Using GPAW 26.7.0 at the PW91 level, we search for the pressure that brings the minimum direct gap of Ga4As3P (P3m1) to 0.52 eV within 0.02 eV. The accessible settings are limited to 0, 1.5, 3, 4.5 and 6 GPa.

The first run, at 0 GPa, gives 0.37 eV. An initial calculation at the limit of the range gave a value below the target. Only settings in one direction are therefore left, and 3 GPa follows with 0.65 eV. A straight line through the last two runs reaches the target near 1.6 GPa. The nearest available setting, 1.5 GPa, gives 0.52 eV. This value is within the tolerance, and the search stops here after three runs.